At which pressure does the mean nearest-neighbour distance of CsCl (rock salt) come to 3.31 Å within 0.01 Å? This was determined from a series of r2SCAN calculations performed with VASP 6.6.1. Runs are available at 0, 2, 4 and 6 GPa and at no other settings.

The initial setting of 0 GPa results in 3.50 Å. Because pressure usually brings the atoms closer together, a result that is too high points towards 2 GPa. The calculation at that setting gives 3.38 Å.

The last two values, joined by a straight line, point to about 3.2 GPa. Since 4 GPa is the closest available setting, it was used next and gives 3.30 Å. With the target of 3.31 Å now matched within the tolerance, the search ends after three runs.